Which of 10 crystals that contain silicon has a density of 7.51 g/cm³, within 0.10 g/cm³? We answer this one candidate at a time. Each calculation uses PBE in Quantum ESPRESSO 7.5. For every candidate, the mean atomic mass is already known. It is listed below.

```
candidate,structure,mean atomic mass (u)
Nb4Si3C,Pm-3m,58.5
In2SiGeO7,Imma,40.2
WSi2,fluorite,80.0
Ni2PdPtSi4,Pm,66.4
Ni6Si2B,P-62m,46.6
Co3NiSi8,C2/m,38.3
CdSiN2,P-6m2,42.1
TiSiN2,R-3m,26.0
MnCrSi2,P2_1,40.8
MoSiGe,I4mm,65.6
```

Among crystals that contain silicon, a higher mean atomic mass mostly goes with a higher density. Earlier results show this. We use it to pick the next candidate.

1. TiSiN2 is calculated first. Its density is 4.98 g/cm³.
2. The value is too low. We choose Nb4Si3C, whose mean atomic mass is higher, at 58.5 u. It returns 6.22 g/cm³.
3. The value falls short of the target. We pick a higher mean atomic mass. Ni2PdPtSi4 has 66.4 u and yields 8.00 g/cm³.
4. A straight line through the last two results puts the target at a mean atomic mass of about 64.2 u. Among those left, MoSiGe comes nearest, at 65.6 u. It gives 7.52 g/cm³.

This matches the target of 7.51 g/cm³. The crystal sought is found after four runs.